Setting the biaxial strain in the (001) plane to reach a chosen mean nearest-neighbour distance in LaHg (CsCl type)

The aim is to find the biaxial strain in the (001) plane that gives LaHg (CsCl type) a mean nearest-neighbour distance of 3.3236 Å, to within 0.0020 Å. We run calculations with PBEsol in Quantum ESPRESSO to find it. Only the following settings are possible for the runs: -1.5, 0, +1.5 and +3 %.

At 0 %, the first run gives 3.3271 Å. The result was too high, so the setting had to change. From physics, stretching a crystal usually moves its atoms apart. This points to -1.5 %, which gave 3.3189 Å. The settings -1.5 % and 0 % are neighbours. The target of 3.3236 Å lies between their results. Neither result is within the tolerance. The closest one is 0 %, with 3.3271 Å. A straight line between the two results reaches the target at about -0.6 %.